This section seeks, among 12 crystals of space group Cm, one whose band gap is 1.30 eV within 0.20 eV. Each candidate is calculated in turn with HSE06 in the unnamed plane-wave code. Values of the formation energy, known from earlier calculations, are collected below for all candidates.

| candidate | formation energy (eV/atom) |
|---|---|
| ZrHfV4 | 0.0637 |
| Ba3SrCaO5 | -2.6249 |
| InCoAgSe3 | -0.6121 |
| CaInAgSe3 | -0.9860 |
| HgCdSe2 | -0.5389 |
| Ca3NbVO8 | -2.9260 |
| ZrTaV4 | -0.0217 |
| Al4In2Sb4AsP | -0.2751 |
| Sn4Se5S3 | -0.3943 |
| Ga3BSb3N | 0.1540 |
| Al4CoPd4 | -0.7302 |
| BaSr3CaO5 | -2.7223 |

For crystals of space group Cm, earlier results indicate that a higher formation energy usually comes with a smaller band gap. The search uses this as a guide. Starting with ZrHfV4, the calculation gives 0.00 eV. Too low a result points to a lower formation energy, and Al4CoPd4, at -0.7302 eV/atom, is calculated next, yielding 0.00 eV. Next comes CaInAgSe3, chosen for its lower formation energy of -0.9860 eV/atom because the last result was too low, and it yields 1.29 eV. Since the result is close enough to the target of 1.30 eV, this is the crystal sought, found after three runs.